Matching a target in-plane stress in TiNb3CN3 (P4/mmm) by varying the biaxial strain in the (001) plane

The in-plane stress of TiNb3CN3 (P4/mmm) is to be brought to 5.7 GPa, within 1.0 GPa. The required biaxial strain in the (001) plane is found by runs with PBEsol, done in VASP 6.6.1. The runs are limited to -2, -1, +1 and +2 %.

The starting point is -2 %. There, -16.8 GPa is found. The present value is too low. The side to search is set by a known relation: more stretching needs more tensile stress. Accordingly -1 % is used. It yields -7.6 GPa. A straight line through the last two runs reaches the target at about +0.4 %. The nearest available setting is +1 %. It gives 6.1 GPa. This is within the tolerance, and the search ends.